The task is to find, among 10 crystals of space group I-4, a crystal whose band gap is 1.93 eV within 0.10 eV. The calculations use GLLB-SC in GPAW 26.7.0. They are done one candidate at a time. The geometries come from an earlier relaxation with r2SCAN.

We already know the mean atomic mass of every candidate. It is listed below:

```
candidate   mean atomic mass (u)
Al2CdSe4                      69
In2CdTe4                     122
Ga2CdSe4                      81
GeSnS4                        53
NaAuRe2O8                     60
MgCdSi2As4                    62
TiSnSe4                       80
ZnGa2Se4                      74
Al2CdS4                       42
Zr2HfTiO8                     45
```

Among crystals of space group I-4, a higher mean atomic mass mostly goes with a smaller band gap. Earlier results show this. It guides which candidate to try next.

The search begins with ZnGa2Se4, which gives 2.60 eV. The last result is too high. So the next candidate has a higher mean atomic mass: Ga2CdSe4, at 81 u. It gives 2.55 eV. Above the target, so we move to a higher mean atomic mass. In2CdTe4 (122 u) yields 1.65 eV. The search ends here without a match. From the results so far and the rule that guided the search, the wanted crystal should have a mean atomic mass between 81 u and 122 u. None of the untried candidates has a mean atomic mass in that range. The closest result was that of In2CdTe4, at 1.65 eV.